I want to find, among 15 crystals that contain strontium, one with a bulk modulus of 92 GPa, within 5 GPa. I compute the candidates one after another with MACE-MPA-0 in MACE. For each candidate the formation energy is available from earlier calculations and is listed here.

```
candidate,formation energy (eV/atom)
BaSrTa2O6 (P4/mmm),-3.00
Sr2TiIrO6 (P4/mbm),-2.53
Sr2SiGeO6 (Fm-3m),-2.61
Sr3NbAlO7 (I4mm),-3.02
Sr2AlBiO6 (P4/mmm),-2.32
Sr3CaZn2N4 (Amm2),-0.63
Sr2HfTiO6 (P4mm),-3.40
SrCaO4 (I422),-1.95
Sr3Al2O6 (I4/mmm),-3.04
SrTi2PbO6 (Fm-3m),-2.88
Sr4Pd8BiSbAs4P2 (I4mm),-0.74
SrCaCd4Sb4 (C2/m),-0.49
NaSr2BrO6 (Fm-3m),-1.54
SrHg (CsCl type),-0.53
Sr3Zr2RuO9 (P4/mmm),-2.86
```

Among crystals that contain strontium, a higher formation energy has mostly gone with a lower bulk modulus in earlier results. I let this guide my choice.

Run 1: SrTi2PbO6, with a bulk modulus of 174 GPa.

With the result above the target, I go to a higher formation energy and calculate Sr4Pd8BiSbAs4P2 (-0.74 eV/atom). It gives 69 GPa.

The linear estimate points to a formation energy of about -1.21 eV/atom. I take NaSr2BrO6, whose formation energy of -1.54 eV/atom is nearest among the remaining ones, and get 92 GPa.

That matches the target of 92 GPa within the tolerance, and I stop after three runs.